ZrN (rock salt): adjusting share of Zr replaced by Hf to reach a set density

Goal: a density of 14.037 g/cm³ (within 0.300 g/cm³) for ZrN (rock salt), reached by changing the share of Zr replaced by Hf. Calculations were done with PBEsol in VASP. Only the settings 0, 25, 50, 75 and 100 % were available for the runs.

At 50 %, the first calculation gave 10.691 g/cm³. The value fell short of the target. To find the direction, we added a run at 0 % and obtained 7.399 g/cm³. This moved away from the target. We went to the other side, to 100 %, and got 14.124 g/cm³. That result met the target of 14.037 g/cm³, and no further runs were made. Exactly 14.037 g/cm³ would lie at about 98.7 %, interpolated between the runs.